At which share of Ge replaced by Sn does the lattice parameter a of ZnGeO3 (Ibam) reach 9.89 Å, within 0.03 Å? This question is answered by calculations with PBE in VASP. Calculations can be carried out only at the following settings: 0, 25, 50, 75 and 100 %.

We begin at 50 % and obtain 10.15 Å. The value is above the target, and one run alone does not indicate the direction of change. A second run at 100 % gives 10.44 Å. According to a straight line through the last two points, the target lies at roughly 5 %. At 0 %, the nearest available setting, the value is 9.89 Å. With this value the target of 9.89 Å is met within the tolerance, and the search is finished.